The aim of this search is to identify, among 16 crystals that contain strontium, one whose mean nearest-neighbour distance equals 2.83 Å to within 0.03 Å. Each candidate was calculated individually with the unnamed code at the r2SCAN level. Known values of mean atomic mass for the candidates are collected in the table below.

```
candidate            structure  mean atomic mass (u)
Sr2TiPbO6                 I4/m                 52.63
SrVO3         cubic perovskite                 37.31
SrCoGe2O6                 C2/c                 38.78
BaSr2MgSn2O8             P-3m1                 50.16
BaSrSbCl                P4/mmm                 95.54
Sr2RuSnO6                 I4/m                 49.10
SrZrAg2S4                 Cmm2                 65.35
SrNb2PbO6                Fm-3m                 57.66
Ba3SrO4                  Pm-3m                 70.45
Sr2NiCuSb2               P-6m2                 90.17
Sr3Cu2PbO6                  C2                 57.76
Ba4SrO5                   I4/m                 71.69
SrZrO3                    Imma                 45.37
SrCaO2                   P-3m1                 39.92
Ba2Sr2CaO5                  Cm                 57.00
SrGeSe3                    R32                 79.43
```

Among crystals that contain strontium, a higher mean atomic mass has in earlier results mostly gone with a larger mean nearest-neighbour distance. The selection of candidates was guided accordingly.

The first calculation, for Ba3SrO4, yields a mean nearest-neighbour distance of 2.73 Å. As the result falls short of the target, we turned to Ba4SrO5, whose mean atomic mass is higher (71.69 u). The calculated value is 2.66 Å. That Ba4SrO5 lies further from the target than expected shows that the mean atomic mass is not all that matters. Being below the target, this result points to a higher mean atomic mass. SrGeSe3, with 79.43 u, was therefore calculated next and gives 2.69 Å. The value lies below the target. The next candidate, Sr2NiCuSb2, has a higher mean atomic mass of 90.17 u and yields 2.83 Å. Its value matches the target of 2.83 Å within the tolerance, so this is the crystal being looked for.